The question is which of 12 crystals of three elements has an effective hole mass of 0.78 mₑ, within 0.06 mₑ. The effective hole mass is calculated for one candidate at a time with N12 in VASP 6.6.1.

The table below lists the band gap for each candidate, taken from earlier calculations.

```
candidate,structure,band gap (eV)
MgSiO3,R3c,6.02
MgZn5Te6,Pmm2,1.41
AlAuS2,I-42d,1.23
KTlO,C2/m,1.21
Ga6AsN5,P31m,1.24
LiGaSe2,I-42d,2.21
CaSiO3,cubic perovskite,4.48
MgHgTe2,I-42d,0.80
MgTiO3,R3c,3.40
Al3As2P,Imm2,1.48
LuAuO2,P6_3/mmc,2.55
MgZn5Se6,Pmm2,1.60
```

Among crystals of three elements, earlier results indicate that a larger band gap usually goes with a larger effective hole mass. That trend is used to guide the search.

First up is MgZn5Se6, with a result of 0.29 mₑ. As the result lies below the target, the search continues with LuAuO2, where the band gap is larger at 2.55 eV, and obtains 0.77 mₑ. This is the one we were after, which ends the search after two runs.